Which of 10 crystals that contain lithium has a volume per atom of 19.0 Å³? A deviation of up to 0.8 Å³ is accepted. The volume per atom is computed with AM05 in Quantum ESPRESSO, for one crystal after another. For all candidates, the mean atomic mass is known in advance. It is listed in the following table.

```
candidate      structure  mean atomic mass (u)
LiAu           CsCl type                   102
CaLiP              P-62m                    26
Li2AlPt            F-43m                    59
BaLiSb             P-6m2                    89
Li2HgSn            F-43m                    83
BaCaLi2Sb2         P-3m1                    72
Li8SO3             Pm-3m                    11
Li2O        antifluorite                    10
LiCoO2              R-3m                    24
CsLiS             P4/nmm                    57
```

The choice of candidates is guided by earlier results for crystals that contain lithium. In these, the volume per atom is mostly larger when the mean atomic mass is higher.

Li8SO3 is calculated first. It gives 9.9 Å³.

Since the value is too low, the next crystal needs a higher mean atomic mass. CsLiS has a mean atomic mass of 57 u. Its calculated value is 26.1 Å³.

Fitting a straight line to the last two results gives a mean atomic mass of about 37 u. Of the candidates left, CaLiP is closest, with 26 u. It yields 19.0 Å³.

This crystal is the one that was looked for. The search ends here.